To find which of 10 films that contain lanthanum has an ionisation energy of 5.653 eV within 0.200 eV, we run HSE06 calculations in VASP 6.6.1, one candidate at a time. The structures used here come from a prior relaxation with PBEsol. For reference, the following table lists the band gap of each candidate, taken from earlier calculations.

```
candidate          crystal structure                    film  band gap (eV)
LaCl3(0001)                   P6_3/m                  10.8 Å          5.655
RbLaS2(11-20)                   R-3m                   8.5 Å          3.476
LaYSc2O6(010)                     Cm                   5.2 Å          3.847
LaTaSi2O8(100)                 I-4m2                  10.3 Å          4.594
LaTaO4(001)                   P2_1/c                  11.5 Å          5.420
KLaTiO4(100)                  P4/nmm                   7.6 Å          4.383
LaTeF(100)                    P4/nmm                   8.5 Å          2.303
La2Zn2SbPO2(100)                   –   8 Å, P at the surface          1.407
La2Zn2BiSbO2(100)                  –  8 Å, Bi at the surface          0.874
La2ScInO6(010)                P2_1/c                   8.5 Å          4.062
```

Earlier work on films that contain lanthanum suggests a helpful rule for them: where the band gap is larger, the ionisation energy is mostly higher as well. This guides the choice.

Starting with LaYSc2O6(010), the calculation gives 5.185 eV.

Too low, so a larger band gap is called for. The next choice is KLaTiO4(100), at 4.383 eV, and it yields 5.529 eV.

That makes it the crystal the search was after, and it ends after two runs.